### Finding the pressure that gives SiGe2C (P3m1) a chosen density

Below, the pressure is varied for SiGe2C (P3m1) until its density lies within 0.03 g/cm³ of 4.97 g/cm³. The calculations were done in GPAW with LDA. Keep in mind that runs exist for 0, 4, 8, 12 and 16 GPa only.

We start at 16 GPa, which gives 5.11 g/cm³.

Given that the value is too high and that pressure raises the density, the appropriate next setting is 12 GPa. It yields 4.97 g/cm³.

The result lies within the tolerance, and no further runs are needed.